Among 13 crystals that contain aluminium, a crystal with a formation energy of -1.474 eV/atom, within 0.100 eV/atom, is sought. Candidates are calculated one after the other with PBE+rVV10L in VASP.

Below, the candidates are listed together with their volume per atom, known from earlier calculations.

| candidate | structure | volume per atom (Å³) |
|---|---|---|
| ScAlO3 | R3c | 9.955 |
| ZnCrAlFe | P4mm | 13.239 |
| YAlInN3 | P3m1 | 11.986 |
| AlBAsN | R3m | 12.573 |
| Sr5AlHg4 | P4/mmm | 31.218 |
| Al4Pt | I4/mmm | 15.740 |
| NbAl3 | I4/mmm | 15.912 |
| GaAlSb2 | C222 | 23.659 |
| AlGa2SbN4 | P-42m | 13.083 |
| Al4Cu | I4/mmm | 15.220 |
| Al2O3 | R-3c | 8.703 |
| Al3InN4 | Pm-3m | 9.781 |
| Sc4AlInN6 | Cmmm | 11.287 |

Among crystals that contain aluminium, a larger volume per atom has mostly been found together with a higher formation energy in earlier results. The choice of the next candidate is guided by this.

A first calculation was made for Al4Cu, giving -0.069 eV/atom. Since the result was too high, Al2O3 was chosen next for its smaller volume per atom of 8.703 Å³. A value of -3.097 eV/atom was obtained. A straight line through the last two results puts the target at a volume per atom of about 12.196 Å³. Of the remaining candidates, YAlInN3 comes nearest (11.986 Å³), and it gave -0.803 eV/atom. According to a straight line through the last two results, a volume per atom of about 11.026 Å³ is needed. The nearest remaining candidate, Sc4AlInN6 (11.287 Å³), gave -1.426 eV/atom. The target of -1.474 eV/atom is met by this crystal, so the search is ended here.